The aim is to identify, among 10 crystals that contain gallium, a crystal whose bulk modulus is 88.4 GPa within 4.0 GPa. Candidates are calculated sequentially with r2SCAN, using the unnamed code.

Earlier calculations give the following values of volume per atom for the candidates.

| candidate | volume per atom (Å³) |
|---|---|
| GaBP2 (P3m1) | 15.785 |
| Ga3AlAs4 (Pm-3m) | 18.727 |
| AlGa2Sb3 (C222_1) | 29.055 |
| ScAl2GaSb4 (P4/mmm) | 24.275 |
| Al3GaIn2Sb6 (P3m1) | 31.201 |
| YGaO3 (R3c) | 11.192 |
| AlGaCu2O4 (P-3m1) | 10.391 |
| AlGaHgSe2 (C2/m) | 27.897 |
| ZnGaCuS3 (Cm) | 18.952 |
| Ga2PN (P3m1) | 15.600 |

The selection relies on a trend seen in earlier results for crystals that contain gallium: a larger volume per atom mostly accompanies a lower bulk modulus.

The first calculation, for Al3GaIn2Sb6, gives 50.6 GPa.

The result is too low. The next candidate therefore has a smaller volume per atom: ScAl2GaSb4, at 24.275 Å³, which gives 62.3 GPa.

With the value too low, the next choice is ZnGaCuS3, whose volume per atom of 18.952 Å³ is smaller. The calculation gives 81.9 GPa.

Joining the two latest results by a straight line gives a volume per atom of roughly 17.187 Å³ for the target. Among those left, GaBP2, with 15.785 Å³, lies nearest. Its result is 113.0 GPa.

A linear estimate from the last two results puts the target near a volume per atom of 18.290 Å³. The nearest remaining candidate is Ga3AlAs4 (18.727 Å³), which yields 85.8 GPa.

The value is within the tolerance of the target, so this is the crystal that was looked for, and five runs were needed.